The aim is to establish the pressure for which the mean nearest-neighbour distance of CaSnCl4 (P4/nmm) lies within 0.0020 Å of 2.7140 Å. To this end, runs at several settings were made with rev-vdW-DF2 in VASP 6.6.1. Only the settings 0, 1, 2, 3 and 4 GPa are accessible to calculation.

The initial run is made at 0 GPa. It gives 2.7493 Å. At this stage the result is too high. It is known that pressure usually brings the atoms closer together, and the search therefore moves to 2 GPa, where the value is 2.7300 Å. Drawing a straight line through the two most recent results, one expects the target at roughly 3.7 GPa. At 4 GPa, the nearest setting to this, the value is 2.7153 Å. This value lies within the tolerance, so no further runs are needed.